**The Debye temperature of crystals that contain phosphorus: locating a target value**

Which crystal has a Debye temperature of 400 K, within 10 K? There are 12 crystals that contain phosphorus to choose from. We calculate the Debye temperature for one at a time, with MACE-MPA-0 in MACE 0.3.16.

Each candidate comes with a known mean atomic mass, shown in the table.

```
candidate     structure  mean atomic mass (u)
Ga3InB2P6            C2                    44
B2AsP             P-4m2                    32
AlIn4AsP4          Imm2                    69
Ca8Bi3PO2          Amm2                    72
MgCdSi2As2P2         C2                    51
AlGaPN           Pmn2_1                    35
Al3GaP2N2            Pm                    30
SrCd2P2           P-3m1                    75
CaMgV2P4         P4/mmm                    36
In4SbAsP2         I-42m                    90
Al2Ga4AsP5           P1                    47
LaCdPO             R-3m                    75
```

To choose, we look at earlier results for crystals that contain phosphorus. There, a lower Debye temperature mostly goes with a higher mean atomic mass.

The first candidate is MgCdSi2As2P2. Its Debye temperature comes out as 317 K.

The result lies below the target. So we turn to CaMgV2P4, which has a lower mean atomic mass of 36 u. Its value is 449 K.

The last two results define a straight line. On it, the target falls at a mean atomic mass of about 42 u. Ga3InB2P6 comes closest, with 44 u, and gives 404 K.

This crystal is the one we were looking for.